The goal is the biaxial strain in the (0001) plane that brings the mean nearest-neighbour distance of BeO (wurtzite) to 1.6329 Å, within 0.0006 Å. We calculate with LDA in ABINIT 10.8.3. The data set contains runs at -1, -0.5, 0, +0.5 and +1 % only.

At 0 %, the first calculation yields 1.6254 Å. Because the value is too low and stretching a crystal usually moves its atoms apart, the search chooses +0.5 % next. That run returns 1.6312 Å. The value moves toward the target without reaching it. We continue to +1 % and obtain 1.6328 Å. The result is close enough to the target, and no further run is needed.